### A search among crystals that contain nitrogen for a chosen band gap

This search aimed to find, among 11 crystals that contain nitrogen, one whose band gap came within 0.1 eV of 5.4 eV. Each candidate was calculated in turn with r2SCAN using VASP. The search made use of the mean atomic mass, known for every candidate, as listed in the following table.

```
candidate	mean atomic mass (u)
AlN (R3m)	20.5
La3AlN4 (Pm)	62.5
Ga4As3N (Pmm2)	64.7
Ta2N (CdI2 type)	125.3
Al2GaN3 (P-4m2)	27.6
GdN (P4mm)	85.6
In4AsN3 (Amm2)	72.0
Y3AlN4 (Pm)	43.7
H7N2F (Pca2_1)	5.4
YN (rock salt)	51.5
GaN (zinc blende)	41.9
```

In selecting candidates, I relied on the trend found earlier for crystals that contain nitrogen: those with a higher mean atomic mass mostly showed a smaller band gap. The search began with Y3AlN4, which gave 2.2 eV. The value fell short of the target, and H7N2F, whose mean atomic mass of 5.4 u was lower, was calculated next. It gave 5.4 eV. The search therefore ended with this crystal, which came within the tolerance of the target.